Tuning the mean nearest-neighbour distance of VW2Si6 (Immm) by pressure

For VW2Si6 (Immm), the mean nearest-neighbour distance should reach 2.517 Å, give or take 0.002 Å. The setting varied is the pressure, and each run uses r2SCAN in VASP 6.6.1. Runs are available only at the following settings: 0, 4, 8, 12 and 16 GPa.

The first run, at 8 GPa, gives 2.539 Å.

The value so far is too high. Since pressure usually brings the atoms closer together, the next setting to try is 16 GPa, and it gives 2.517 Å. This result is close enough to the target of 2.517 Å, and the search stops after two runs.